Target: a band gap of 1.12 eV, within 0.02 eV. Candidates: 10 single layers that contain tellurium. Each is calculated in turn with revTPSS in VASP. Below is the mean nearest-neighbour distance for each candidate, as found in earlier calculations.

```
candidate     mean nearest-neighbour distance (Å)
W2MoTe3Se2S                                2.5463
WMoTe4                                     2.7111
W2MoTe4Se2                                 2.6294
GeSb2Te4                                   2.9597
W2MoTe2Se2S2                               2.4955
Bi2Te3                                     3.0960
GeBi2Te4                                   3.0207
InTe                                       2.8199
Ge2Bi2Te5                                  3.0067
PbBi2Te4                                   3.1276
```

The choice is guided by earlier results for single layers that contain tellurium: where the mean nearest-neighbour distance is larger, the band gap is mostly smaller.

The first candidate is W2MoTe4Se2, with a band gap of 1.32 eV.

Above the target. WMoTe4 has a larger mean nearest-neighbour distance, 2.7111 Å, and gives 1.21 eV.

By a straight line through the two latest results, the target lies near a mean nearest-neighbour distance of 2.7779 Å. InTe, at 2.8199 Å, is nearest and gives 1.77 eV.

Contrary to the guide, InTe moves the result away from the target. Other factors besides the mean nearest-neighbour distance matter here. The search continues. Since the value is too high, PbBi2Te4 is tried next for its larger mean nearest-neighbour distance of 3.1276 Å. It gives 1.12 eV.

That matches 1.12 eV within the tolerance. The search stops after four runs.